# A search among films that contain gallium for a specified band gap

Which of 9 films that contain gallium has a band gap of 1.6 eV, within 0.1 eV? The band gap is calculated for one candidate at a time with PBE in VASP.

Earlier calculations provide the mean nearest-neighbour distance for every candidate, as given in the following table.

| candidate | crystal structure | film | mean nearest-neighbour distance (Å) |
|---|---|---|---|
| Ga3AlN4(010) | Cm | 8.0 Å | 1.8888 |
| Al2Ga4Sb4AsP(010) | – | 9 Å, P at the surface | 2.5540 |
| Ga2InSb2P(11-20) | P3m1 | 8.7 Å | 2.5611 |
| AlGa3InP5(100) | – | 9 Å, In at the surface | 2.4049 |
| Ga2PN(11-20) | P3m1 | 5.3 Å | 2.0238 |
| AlGaB2N4(11-20) | P3m1 | 4.3 Å | 1.5847 |
| CaGa2As2(11-20) | R-3m | 6.1 Å | 2.5345 |
| Ga4As3P(010) | Cm | 8.0 Å | 2.4177 |
| Al2GaSbAs2(11-20) | P3m1 | 4.2 Å | 2.4672 |

For films that contain gallium, previous results indicate that the band gap is mostly smaller where the mean nearest-neighbour distance is larger. The choice of candidates is guided accordingly.

For the first candidate, Ga4As3P(010), the band gap comes out as 1.1 eV. Since the value falls short of the target, the next candidate has a smaller mean nearest-neighbour distance. This is Ga2PN(11-20) (2.0238 Å), which yields 1.0 eV. The result for Ga2PN(11-20) moved away from the target, contrary to the rule of thumb, so mean nearest-neighbour distance is not all that matters. The search continues. Being too low, the last result points to a smaller mean nearest-neighbour distance. AlGaB2N4(11-20), with 1.5847 Å, is calculated next and gives 1.5 eV. This is the crystal that was sought, and the search ends here.